# Matching a target band gap within crystals that contain indium

We search 14 crystals that contain indium for a band gap of 1.11 eV within 0.10 eV, computing one candidate at a time with PBE in Quantum ESPRESSO. You start from structures that were already relaxed with PBEsol.

For each candidate you already know the mean atomic mass, as listed here.

```json
[
  {"candidate": "In2O3 (Ia-3)", "mean atomic mass (u)": 55.5},
  {"candidate": "LaInRh2Bi (I4mm)", "mean atomic mass (u)": 133.7},
  {"candidate": "AlInC3N6 (R3c)", "mean atomic mass (u)": 23.8},
  {"candidate": "InAu (R-3m)", "mean atomic mass (u)": 155.9},
  {"candidate": "AlGaInN3 (C2/m)", "mean atomic mass (u)": 42.3},
  {"candidate": "Ga3InSb4 (P-4m2)", "mean atomic mass (u)": 101.4},
  {"candidate": "Al2GaInSb3As (Pm)", "mean atomic mass (u)": 84.8},
  {"candidate": "GaIn3Sb4 (Amm2)", "mean atomic mass (u)": 112.7},
  {"candidate": "Sc2GaInB2N6 (C2)", "mean atomic mass (u)": 31.7},
  {"candidate": "Sc3GaIn3N7 (R3m)", "mean atomic mass (u)": 46.2},
  {"candidate": "In3Sn (C2/m)", "mean atomic mass (u)": 115.8},
  {"candidate": "LaInO3 (P3m1)", "mean atomic mass (u)": 60.3},
  {"candidate": "Sc2AlInO6 (Cm)", "mean atomic mass (u)": 32.8},
  {"candidate": "In3B2As5 (R3m)", "mean atomic mass (u)": 74.1}
]
```

Past results for crystals that contain indium guide the search. In these crystals a higher mean atomic mass mostly means a smaller band gap. The first candidate is Ga3InSb4, and its band gap comes out as 0.00 eV. The result lies below the target. You move to a lower mean atomic mass and pick In2O3 (55.5 u), which yields 1.17 eV. The value is close enough to 1.11 eV, so this crystal is the answer.